What biaxial strain in the (0001) plane gives Ti (hcp) the density we want?

The question here is which biaxial strain in the (0001) plane brings the density of Ti (hcp) to 4.526 g/cm³, within 0.005 g/cm³. We answer it with r2SCAN calculations in the unnamed code. Only 0, +0.5, +1 and +1.5 % are available as settings for the runs.

To begin with, a run at 0 % gives 4.593 g/cm³. Physics gives a clear hint here, since stretching a crystal usually lowers its density. As the value so far is too high, the next step is +1 %, which yields 4.537 g/cm³. The result moved toward the target without reaching it. A run further on, at +1.5 %, gives 4.511 g/cm³. The search ends without a match. Settings +1 % and +1.5 % sit next to each other and bracket the target of 4.526 g/cm³, but both results miss it by more than the tolerance. Of the two, +1 % comes closer, with 4.537 g/cm³. Drawing a straight line between them puts the target at roughly +1.21 %.